We ask which of 16 crystals of space group Ibam has a band gap of 2.88 eV, within 0.10 eV, and calculate the band gap one candidate at a time with PBE in VASP.

The following table collects the formation energy of the candidates, taken from earlier calculations.

```
candidate,formation energy (eV/atom)
Sr2I2O,-2.236
ZnGeO3,-1.544
Na2ZnS2,-0.982
K2CdAu4S4,-0.591
Sr2SeCl2,-2.183
K2NaAlP2,-0.566
Na2CdAu4S4,-0.503
Ca2ZnBi2,-0.632
KAuS5,-0.347
Cs2CdAu4S4,-0.614
Lu2Fe3Si5,-0.680
CuAg3O2,-0.128
KAuTe5,-0.260
Sr2TeCl2,-2.049
KAuO5,-0.208
Lu2Ni3Si5,-0.756
```

Among crystals of space group Ibam, a higher formation energy mostly goes with a smaller band gap, according to earlier results. The search uses this to pick the next candidate. For ZnGeO3, the first candidate, we obtain a band gap of 2.32 eV. The value falls short, so we move to Sr2TeCl2, with a lower formation energy of -2.049 eV/atom. It returns 2.59 eV. The result falls short of the target. We therefore pick Sr2I2O, whose formation energy is lower at -2.236 eV/atom, and obtain 3.30 eV. A linear estimate from the last two results suggests a formation energy of about -2.125 eV/atom. Among those left, Sr2SeCl2 is nearest, at -2.183 eV/atom. Its result is 2.83 eV. This crystal is the one the search looks for, so it ends here.